Matching a required effective electron mass among crystals that contain potassium

Task: find which of 9 crystals that contain potassium has an effective electron mass of 0.47 mₑ, within 0.01 mₑ. Effective electron mass is calculated one candidate at a time with WC in GPAW 26.7.0. Structural relaxation was done separately, with r2SCAN, before these runs.

Earlier calculations give the band gap for each candidate:

```
candidate	structure	band gap (eV)
K2CdCl4	I4/mmm	3.1
K2S	antifluorite	2.3
KBrO3	R3m	3.6
K2TaNbO6	Cm	2.1
KTaO3	cubic perovskite	2.1
KBaTiNbO6	F-43m	1.6
RbKH2	P4/mmm	2.7
KTeCN	Pbcm	2.8
K2SnCl6	Fm-3m	2.4
```

For crystals that contain potassium, earlier results link a larger band gap to a larger effective electron mass in most cases. This trend guides which candidate comes next.

Candidate one, KTaO3, yields 0.39 mₑ.

The value is too low. K2SnCl6, whose band gap is larger at 2.4 eV, gives 0.47 mₑ.

The result lies within the tolerance, so the search stops at this crystal.